## Finding a chosen minimum direct gap in one of the crystals that contain oxygen

Search over 13 crystals that contain oxygen. Target minimum direct gap: 3.77 eV within 0.20 eV. Each candidate is a separate N12 calculation in VASP.

Earlier calculations give the formation energy for every candidate. These values are listed here.

| candidate | formation energy (eV/atom) |
|---|---|
| MgHfO3 (R3c) | −3.172 |
| ZrO2 (Pbcn) | −3.399 |
| ZrTiZn2O6 (R3) | −2.442 |
| Zr2SiGeO8 (I-4) | −2.859 |
| ScAuO2 (P6_3/mmc) | −2.158 |
| Zr2GeSnO8 (I-4) | −2.553 |
| MgSiO3 (R3c) | −2.665 |
| Li2O (rutile) | −1.690 |
| BaZn3O4 (Cmmm) | −1.507 |
| Ba2SO (Pmma) | −2.072 |
| ZrO2 (fluorite) | −3.375 |
| MgTiO3 (R3c) | −2.891 |
| ZnWO4 (P2/c) | −1.913 |

The search relies on earlier results for crystals that contain oxygen. In these, the minimum direct gap is mostly smaller where the formation energy is higher. The search starts with Zr2SiGeO8, which gives 4.43 eV. Too high. So the next pick has a higher formation energy. Zr2GeSnO8, with −2.553 eV/atom, gives 3.83 eV. This is the crystal that was looked for. The search ends here.